The aim is to find the biaxial strain in the (001) plane at which Ba2RuPbO6 (P4/mmm) has a maximum atomic spin moment of 1.86 μB, within 0.01 μB. The maximum atomic spin moment is calculated with PBEsol in VASP 6.6.1. Calculations are available only at -2.4, 0, +1.2 and +2.4 %.

The first run, at 0 %, gives 1.83 μB.

This lies below the target, and the direction is not yet known. The second run, at -2.4 %, gives 1.47 μB.

The value moved away from the target. A run on the other side, at +2.4 %, gives 1.91 μB.

The runs at 0 % and +2.4 % lie on either side of the target. At +1.2 %, between them, the value is 1.88 μB.

Since 1.86 μB falls between the results for the neighbouring settings 0 % and +1.2 %, and neither result is within the tolerance, no setting is accepted. The closest is +1.2 %, with 1.88 μB. A straight line through both results meets the target at about +0.7 %.